We want to know at which strain along [100] under uniaxial stress the density of PdPtSn8 (C222) comes to 8.51 g/cm³, allowing a deviation of 0.01 g/cm³. Calculations with r2SCAN in VASP 6.6.1 give the answer. The runs can only be made at the following settings: -1.5, 0, +1.5 and +3 %.

The first run, at 0 %, gives 8.61 g/cm³. To correct a value that is too high, we use the fact that stretching a crystal usually lowers its density. This leads to +1.5 %, and the run gives 8.57 g/cm³. A linear estimate from the last two runs puts the target near +3.8 %. The nearest setting we can use is +3 %. It gives 8.51 g/cm³. That is close enough to 8.51 g/cm³, and no further runs are needed.